Which biaxial strain in its plane gives GaAsTeSe2 (single layer) a film height of 6.34 Å, within 0.01 Å? Runs with LDA in CP2K settle it. Only 0, +1.5, +3 and +4.5 % are available as settings for the runs.

Starting point: +3 %, giving 6.15 Å. The value is too low, and with only one run the direction is open, so a second run is made at 0 %. Result: 6.35 Å. The result is close enough to 6.34 Å, and the search ends here.